For 14 crystals of space group P1, the question is which one reaches a band gap of 1.349 eV within 0.100 eV. One candidate after another is calculated with r2SCAN, using VASP. The calculations start from structures previously relaxed with PBEsol. Known values of the mean atomic mass for all candidates appear in the table below.

```
candidate       mean atomic mass (u)
Si3GeSnC                        47.9
Al5SbAs2P2                      46.8
Y2Sc6AlGaN10                    34.2
Si22GeSn                        33.7
Ga12BiSb2As3P6                  70.8
Pd4TeSeS6                       68.7
Y2TaNbO8                        48.3
GeCO4                           24.8
In12BiSb2As3P6                  93.4
Pt2Te3Se                       142.0
YScAl2N4                        30.5
SiSn3                           96.1
LiZnPTeSe3                      66.8
Al12BiSb2As3P6                  49.5
```

Previous results show a trend within crystals of space group P1: a higher mean atomic mass mostly goes with a smaller band gap. The search uses this to choose.

For the first candidate, SiSn3, the band gap comes out as 0.000 eV. Since the result falls short of the target, the next candidate is LiZnPTeSe3, with a lower mean atomic mass of 66.8 u. Its result is 1.404 eV. In total two runs were needed to find the crystal that was looked for.